The aim is to find the biaxial strain in its plane at which the electron affinity of HfSeS (single layer) equals 5.090 eV to within 0.006 eV. Calculations were performed with PBEsol in VASP. The computed settings are restricted to -1, 0, +1 and +2 %.

A first run was made at 0 %. It gives 5.130 eV. The value is too high. To determine the direction of change, a second run at +2 % was made, which gives 5.050 eV. The last two results, connected by a straight line, meet the target at about +1.0 %. At +1 %, the closest available setting, the result is 5.090 eV. With this result inside the tolerance, the search is complete. It required three runs.